Finding the strain along [010] under uniaxial stress at which Al5GaSb3P3 (Cm) reaches a target volume per atom

Using LDA in VASP, we search for the strain along [010] under uniaxial stress at which the volume per atom of Al5GaSb3P3 (Cm) equals 24.035 Å³ to within 0.020 Å³. The calculations, however, can be carried out only at -2, -1, 0, +1 and +2 %, so any answer has to come from among these settings.

The first run, at 0 %, gives 24.158 Å³. We know that stretching a crystal usually gives it more volume. With the current value too high, this points us toward -1 %, and the run there gives 24.039 Å³. That falls within the tolerance, so no further runs are needed, and the search is complete after two runs.